This search concerns Zn3CdSeS3 (R3m) and its mean nearest-neighbour distance. The target is 2.371 Å, with a tolerance of 0.005 Å. The setting to vary is the share of Zn replaced by Mg, and the runs use PBEsol in VASP. The available settings are limited to 0, 33.3, 66.7 and 100 %.

The search starts at 66.7 %. The result is 2.407 Å. The first value lies above the target. One run cannot tell which way to move. A second run at 33.3 % gives 2.389 Å. The last step helped but did not go far enough. The next run, at 0 %, goes further. It gives 2.371 Å. This value is close enough to 2.371 Å. The search ends after three runs.